Among 13 films that contain cadmium, a crystal with a surface energy of 0.45 J/m² ± 0.01 J/m² is sought. Candidates are calculated one by one with r2SCAN in VASP.

Earlier calculations give the following values of the mean nearest-neighbour distance for the candidates.

| candidate | crystal structure | film | mean nearest-neighbour distance (Å) |
|---|---|---|---|
| MgCd2S3(010) | Imm2 | 12.2 Å | 2.460 |
| AlCdAsSe(11-20) | R3m | 8.2 Å | 2.457 |
| CdHgTeS(11-20) | R3m | 6.7 Å | 2.590 |
| CdZnS2(11-20) | R3m | 7.9 Å | 2.339 |
| CdS(110) | zinc blende | 8.2 Å | 2.488 |
| KCdSb(100) | P4/nmm | 4.8 Å | 3.053 |
| CdSe(110) | zinc blende | 8.7 Å | 2.605 |
| CdSb2(100) | Pna2_1 | 22.7 Å | 2.808 |
| Cd5Se2S3(100) | I-4m2 | 4.2 Å | 2.502 |
| ZnCd4Te4Se(11-20) | R3m | 4.5 Å | 2.657 |
| CdHgS2(100) | Pca2_1 | 7.2 Å | 2.460 |
| In4CdP4Se(11-20) | R3m | 4.2 Å | 2.486 |
| Cd3Te2Se(010) | Imm2 | 13.5 Å | 2.705 |

Among films that contain cadmium, a larger mean nearest-neighbour distance mostly goes with a lower surface energy, according to earlier results. The choice of the next candidate follows this trend. The search begins with AlCdAsSe(11-20), for which the calculated surface energy is 0.53 J/m². This is too high, so a crystal with a larger mean nearest-neighbour distance is next: CdSe(110), with a mean nearest-neighbour distance of 2.605 Å. It gives 0.35 J/m². From the last two results, a linear estimate places the target at a mean nearest-neighbour distance of about 2.523 Å. The candidate nearest to this is Cd5Se2S3(100), with a mean nearest-neighbour distance of 2.502 Å. It gives 0.35 J/m². Too low. Moving to a smaller mean nearest-neighbour distance, MgCd2S3(010) (2.460 Å) is calculated next and gives 0.48 J/m². Above target, so the next choice is CdS(110), with a larger mean nearest-neighbour distance of 2.488 Å. It yields 0.45 J/m². This crystal satisfies the tolerance for the target value 0.45 J/m², which ends the search after five runs.